At which biaxial strain in the (11-20) plane does AlBN2 (R3m) reach a volume per atom of 7.88 Å³, within 0.02 Å³? We settle this with PBEsol calculations done in VASP. Only the settings -3, -2, -1 and 0 % are available for runs.

A first run at 0 % yields 8.20 Å³. Our current value was too high. Physics helps here: stretching a crystal usually gives it more volume. That fixes the side of the next setting, -2 %, and the run there gave 7.98 Å³. From a linear estimate through the last two points, the target lies near -2.9 %. We ran the closest available setting, -3 %, and obtained 7.88 Å³. That meets the target of 7.88 Å³ within the tolerance, which ends the search after three runs.

For reference, all of these runs are collected in the following table in the order they were carried out.

| strain (%) | volume per atom (Å³) |
|---|---|
| 0 | 8.20 |
| -2 | 7.98 |
| -3 | 7.88 |